Which of 12 scandium-doped crystals that contain oxygen has a change in volume per atom of -1.45 %, within 0.10 %? We calculate the change in volume per atom one candidate at a time with PBE in VASP 6.6.1. Earlier calculations already provide the distance to the site's neighbours for every candidate, listed here.

| candidate | crystal structure | defect | mean distance to neighbours (Å) |
|---|---|---|---|
| HfSiO4 | Cmmm | Sc-doped, cell of 24 atoms | 2.09 |
| MgAlInO4 | R3m | Sc-doped, cell of 28 atoms | 2.01 |
| Ba2SrTi3O9 | Amm2 | Sc-doped, cell of 30 atoms | 2.11 |
| ZrHfO4 | P-4m2 | Sc-doped, cell of 24 atoms | 2.10 |
| LuAl2BiO6 | R3 | Sc-doped, cell of 40 atoms | 2.21 |
| Y2O3 | Ia-3 | Sc-doped, cell of 40 atoms | 2.18 |
| ZrO2 | P4_2/nmc | Sc-doped, cell of 24 atoms | 2.10 |
| TiGeO4 | Cmmm | Sc-doped, cell of 24 atoms | 2.08 |
| YAlO3 | Imma | Sc-doped, cell of 40 atoms | 2.19 |
| HfZn2O4 | spinel | Sc-doped, cell of 28 atoms | 2.01 |
| HfO2 | I4_1/amd | Sc-doped, cell of 30 atoms | 2.12 |
| Sr2TiRuO6 | P4/mmm | Sc-doped, cell of 40 atoms | 2.67 |

Earlier results for scandium-doped crystals that contain oxygen show that those with a larger distance to the site's neighbours mostly have a smaller change in volume per atom. This guides the choice of candidates.

Starting with Sc-doped YAlO3, we obtain -0.62 %. Since the value is above the target, we turn to Sc-doped LuAl2BiO6, with a larger distance to the site's neighbours of 2.21 Å. It returns -1.43 %. Sc-doped LuAl2BiO6 meets the target with -1.43 %, after two runs.